# Identification of a crystal with a given maximum zone-centre phonon frequency without LO shift from among crystals that contain tin

Among 12 crystals that contain tin, one is sought whose maximum zone-centre phonon frequency without LO shift equals 682.98 cm⁻¹ within 30.00 cm⁻¹. The candidates are calculated one after the other with PET-OMAD-S in UPET 0.3.1.

For each candidate, the already known mean atomic mass is listed below.

<table>
<tr><th>candidate</th><th>structure</th><th>mean atomic mass (u)</th></tr>
<tr><td>Co2PtSnO4</td><td>C2/m</td><td>62.0</td></tr>
<tr><td>Ge3Sn</td><td>P-3m1</td><td>84.1</td></tr>
<tr><td>SiSnC</td><td>Cm</td><td>52.9</td></tr>
<tr><td>SnO2</td><td>P4_2/nmc</td><td>50.2</td></tr>
<tr><td>Mo6SnPb</td><td>Pm-3</td><td>112.7</td></tr>
<tr><td>Cu2AuSn</td><td>Cmcm</td><td>110.7</td></tr>
<tr><td>Si4SnC5</td><td>R3m</td><td>29.1</td></tr>
<tr><td>Zr3Sn3N8</td><td>R3</td><td>53.0</td></tr>
<tr><td>CuSn2Pb2</td><td>Ccc2</td><td>143.1</td></tr>
<tr><td>CaSn</td><td>Cmcm</td><td>79.4</td></tr>
<tr><td>Mo6SnAs</td><td>Pm-3</td><td>96.2</td></tr>
<tr><td>SnPbS4</td><td>I-4</td><td>75.7</td></tr>
</table>

Among crystals that contain tin, the maximum zone-centre phonon frequency without LO shift has in earlier results mostly fallen as the mean atomic mass rises, and the search is guided accordingly.

The first crystal calculated is Ge3Sn, with a result of 264.47 cm⁻¹. As the value falls short of the target, the next candidate should have a lower mean atomic mass. This is SnO2, at 50.2 u, which gives 703.93 cm⁻¹. SnO2 meets the target with 703.93 cm⁻¹, after two runs in total.